**Locating the strain along [110] under uniaxial stress at which SrHfO3 (P4/mbm) attains a prescribed uniaxial stress**

For SrHfO3 (P4/mbm), the aim is to find the strain along [110] under uniaxial stress at which the uniaxial stress comes to -4.4 GPa within 0.4 GPa. Calculations with r2SCAN, carried out in VASP, settle the matter. The search is confined to the settings -1.5, -0.75, +0.75 and +1.5 %, since these are the only ones at which a run can be made.

The search opens with a run at -0.75 %, which gives -2.2 GPa.

It is known that more stretching needs more tensile stress. With the current value too high, this fixes the side on which the search must continue, and the run with -1.5 % returned -4.5 GPa.

The result falls within the tolerance of the target, and the search is complete after two runs.

If one interpolates between the runs, the value of exactly -4.4 GPa corresponds to about -1.467 %.